**Longitudinal speed of sound across crystals that contain niobium: locating a wanted value**

Which of 11 crystals that contain niobium has a longitudinal speed of sound of 5.42 km/s, within 0.09 km/s? We answer this by calculating the longitudinal speed of sound with PET-OMat-S in UPET, one candidate after the other.

The table below lists the mean nearest-neighbour distance of every candidate, as known from earlier calculations.

| candidate | structure | mean nearest-neighbour distance (Å) |
|---|---|---|
| TaNb2Ge6 | C222 | 2.6826 |
| Nb6W | Fmmm | 2.8134 |
| Hf3NbC4 | R-3m | 2.2971 |
| Nb5MnGe2 | P-4m2 | 2.6012 |
| TaNbSi2 | Immm | 2.6019 |
| NbMnB2 | Amm2 | 2.0427 |
| Nb5Te2S2 | C2/m | 2.6125 |
| TaNbC2 | Pmm2 | 2.2729 |
| TaNbV2O8 | Imm2 | 1.9897 |
| RbNbN2 | R-3m | 2.3449 |
| TaNb2P3 | P2/m | 2.5003 |

Among crystals that contain niobium, a larger mean nearest-neighbour distance has mostly gone with a lower longitudinal speed of sound in earlier results, and the search uses this to choose the next candidate.

The first candidate is TaNb2P3, and its longitudinal speed of sound comes out as 5.71 km/s.

The result is above the target. We move to a crystal with a larger mean nearest-neighbour distance, Nb5MnGe2 at 2.6012 Å, and obtain 5.55 km/s.

Drawing a straight line through the last two results, we expect the target near a mean nearest-neighbour distance of 2.6832 Å. The closest remaining candidate is TaNb2Ge6 at 2.6826 Å, which gives 5.47 km/s.

Its result is within the tolerance, so the search stops here with this crystal as the answer.